The biaxial strain in the (001) plane required for Fe3Co2Ni (Cmmm) to have an in-plane stress of 0.522 GPa, within a tolerance of 0.030 GPa, is found through a series of PBE calculations in VASP 6.6.1. Runs can be carried out at -2, -1, +1 and +2 %, and at no other setting.

The opening run is made at -2 % and gives -1.355 GPa. It is known that more stretching needs more tensile stress. As the result so far is too low, the search moves to -1 %, where the value is -0.638 GPa. By a linear estimate through the last two points, the target lies at about +0.6 %. The next run therefore uses +1 % and gives 0.430 GPa. The value moved toward the target without reaching it, and the search continues further at +2 %, which gives 0.586 GPa. Between the neighbouring settings +1 % and +2 % the result passes the target of 0.522 GPa, yet neither value is within the tolerance. The best available approximation is +2 %, which gives 0.586 GPa. Linear interpolation places the target at roughly +1.6 %.